PET-MAD-S 1.6 calculations in UPET are used to find the biaxial strain in the (10-10) plane at which the density of Co4Si3Ge (R3) equals 7.781 g/cm³ to within 0.010 g/cm³. Runs are available at -3, -2, -1 and 0 % and at no other settings.

Starting at 0 %, we get a result of 7.517 g/cm³. The value obtained so far is too low. Since stretching a crystal usually lowers its density, the next run uses −1 %, which gives 7.607 g/cm³. At −3 %, the available setting closest to the linear estimate of −2.9 % from the last two runs, the result is 7.788 g/cm³. The result is close enough to the target of 7.781 g/cm³, and no further runs are needed.